## Searching crystals that contain tellurium for a target shear modulus

Among 11 crystals that contain tellurium, one with a shear modulus of 25.0 GPa, within 0.7 GPa, was searched for by calculating candidates one by one with PBEsol in VASP 6.6.1.

For each candidate, the table below lists the volume per atom from earlier calculations.

| candidate | structure | volume per atom (Å³) |
|---|---|---|
| In4GeBi2Te | I-42m | 35.044 |
| Cd5TeS4 | R3m | 26.510 |
| Zn4CdTe2Se3 | R3m | 25.658 |
| AuIrTe2 | R-3m | 26.741 |
| Y2Tl2Te3S | Cm | 30.878 |
| MgZn2BeTe4 | P3m1 | 27.738 |
| Cd3Te2Se | P-3m1 | 25.449 |
| CdPb3Te4 | R-3m | 31.700 |
| MgTe | rock salt | 25.762 |
| IrSbTe | P2_13 | 21.876 |
| Zn5Te2Se3 | Imm2 | 24.515 |

Earlier results for crystals that contain tellurium show that those with a larger volume per atom mostly have a lower shear modulus, and this trend guided the choice of candidates. Starting with Cd5TeS4, we obtain a shear modulus of 13.6 GPa. Next, Zn5Te2Se3 was chosen for its smaller volume per atom of 24.515 Å³, since the previous value was too low. It yields 26.7 GPa. Following the linear estimate of about 24.774 Å³ for the volume per atom, the next candidate was Cd3Te2Se (25.449 Å³), which yields 24.7 GPa. Accordingly, this is the crystal being sought, found after three runs.